# Matching a target minimum direct gap within crystals that contain silicon

Which of 11 crystals that contain silicon reaches a minimum direct gap of 3.03 eV? A deviation of up to 0.20 eV is accepted. The candidates are calculated one after the other, using HSE06@PBE in GPAW 26.7.0. Before these calculations, all structures were relaxed with PBEsol.

The mean atomic mass is available for all candidates. The table shows it.

<table>
<tr><th>candidate</th><th>structure</th><th>mean atomic mass (u)</th></tr>
<tr><td>CaLi2SiO4</td><td>P3_121</td><td>18.25</td></tr>
<tr><td>Si2GeN4</td><td>P1</td><td>26.40</td></tr>
<tr><td>LaYSi2O7</td><td>C2</td><td>36.00</td></tr>
<tr><td>ZnGa6SiN8</td><td>P-42m</td><td>38.99</td></tr>
<tr><td>Si4Ge</td><td>C2</td><td>36.99</td></tr>
<tr><td>ZrSi2O6</td><td>C2</td><td>27.04</td></tr>
<tr><td>Zn2SiGeN4</td><td>P2_1</td><td>35.94</td></tr>
<tr><td>Zn2SiSnO6</td><td>R3</td><td>37.35</td></tr>
<tr><td>SiGe2SnO8</td><td>Cmm2</td><td>35.00</td></tr>
<tr><td>GeSiC2</td><td>P-4m2</td><td>31.18</td></tr>
<tr><td>SnSiO4</td><td>P6_3mc</td><td>35.13</td></tr>
</table>

Guide for the search: earlier results for crystals that contain silicon. In these, the minimum direct gap is mostly smaller where the mean atomic mass is higher. First, LaYSi2O7 is tried. Its minimum direct gap is 6.75 eV. Too high. The next pick is ZnGa6SiN8, whose mean atomic mass is higher, at 38.99 u. It gives 3.13 eV. The condition is fulfilled by this crystal. No further candidates are examined.